## Adjusting biaxial strain in the (110) plane to reach a given mean nearest-neighbour distance in GeS2 (I-42d)

Goal: a mean nearest-neighbour distance of 2.212 Å for GeS2 (I-42d), within 0.001 Å, set by biaxial strain in the (110) plane. All runs are HISS calculations in the unnamed plane-wave code. The available settings are limited to -1.2, 0, +1.2 and +2.4 %. No other values can be run.

At 0 %, the result is 2.207 Å. Stretching a crystal usually moves its atoms apart. As the value is too low, +2.4 % is the next setting to try. It gives 2.212 Å. This is close enough to 2.212 Å. The search is complete.